**On the strain along [001] under uniaxial stress needed for a given density in NaSr2SiI (P4mm)**

Calculations with PBEsol in SIESTA are used to find at which strain along [001] under uniaxial stress the density of NaSr2SiI (P4mm) comes to 2.872 g/cm³, within 0.005 g/cm³. Runs could be performed at -2, -1, 0, +1 and +2 % and at no other settings.

The search begins at 0 %, which gives 2.844 g/cm³. Here the value was too low, and stretching a crystal usually lowers its density. The next setting chosen on that basis was -1 %, giving 2.869 g/cm³. Since this is within the tolerance of the target value, the search was complete after two runs.